Calculations with PBEsol in Quantum ESPRESSO determine the biaxial strain in the (001) plane at which the minimum direct gap of LaAlO3 (cubic perovskite) comes to 3.32 eV, within 0.02 eV. Runs are available only at -2.25, -1.5, -0.75 and 0 %.

Starting at 0 % gives a value of 3.54 eV.

With the extreme setting, the first result was too high. The search therefore continued on the one remaining side with -1.5 %, which gave 3.33 eV. This lies within the tolerance of the target, so the search ends.